# HfMn2 (P6_3/mmc): the biaxial strain in the (11-20) plane that gives the wanted strain normal to the plane

The aim is a strain normal to the plane of 1.3 % for HfMn2 (P6_3/mmc), within 0.3 %. The biaxial strain in the (11-20) plane required is searched for with LDA in VASP. Calculations are available for -2, -1, +1 and +2 % only.

A first run at -2 % gives 2.7 %. It is known that a crystal that is stretched in a plane usually gets thinner across it. As the current value is too high, +1 % is run next and gives -1.3 %. A straight line through the last two runs reaches the target at about -1.0 %. The nearest available setting, -1 %, gives 1.4 %. With this, the tolerance is satisfied. In total, three runs were made.